We look for the pressure that brings the lattice parameter a of ZrHf2TiO8 (Pmm2) to 3.509 Å, within 0.001 Å, using PBEsol calculations in Quantum ESPRESSO 7.5. Runs are possible only at the following settings: 0, 1.5, 3 and 4.5 GPa.

The first run, at 0 GPa, gives 3.520 Å.

So far the value is too high, and pressure usually shortens the lattice parameters. Hence the next run uses 3 GPa. Result: 3.509 Å.

This lies within the tolerance of the target, so no further run is needed. Total: two runs.